### Finding the biaxial strain in the (010) plane at which Y2HSe2I (Pmm2) reaches a target strain normal to the plane

For Y2HSe2I (Pmm2), the biaxial strain in the (010) plane giving a strain normal to the plane of 1.0 % within 0.1 % is located with PBEsol calculations in VASP. Runs exist for -3, -1.5, +1.5 and +3 % and for no other setting.

At +1.5 %, the first run yields -0.3 %. The result is too low. It is known that a crystal that is stretched in a plane usually gets thinner across it, which points to -1.5 %. The run at -1.5 % gives 0.4 %. A straight line through the last two runs reaches the target at about -4.1 %. The nearest available setting, -3 %, gives 1.0 %. At -3 %, the result of 1.0 % meets the target. The search took three runs.